Screening crystals with the wurtzite structure for a wanted maximum zone-centre phonon frequency without LO shift

Which of 13 crystals with the wurtzite structure has a maximum zone-centre phonon frequency without LO shift of 299 cm⁻¹, within 10 cm⁻¹? To answer this, candidates are calculated one after another with r2SCAN in GPAW. For each candidate, the bulk modulus was already available from earlier calculations:

```
candidate,bulk modulus (GPa)
BP,170
CdS,61
AlP,90
SiSn,63
CdTe,41
AlSb,56
ZnS,80
InP,69
InSb,42
GaAs,74
HgTe,39
GaP,90
MgSe,50
```

The next candidate was chosen using a trend from earlier results for crystals with the wurtzite structure: a higher bulk modulus mostly goes with a higher maximum zone-centre phonon frequency without LO shift.

The first candidate is SiSn, and its maximum zone-centre phonon frequency without LO shift comes out as 349 cm⁻¹.

Because this is too high, we move to a lower bulk modulus and calculate MgSe, whose bulk modulus is 50 GPa. This gives 294 cm⁻¹.

This crystal is therefore the one the search was looking for.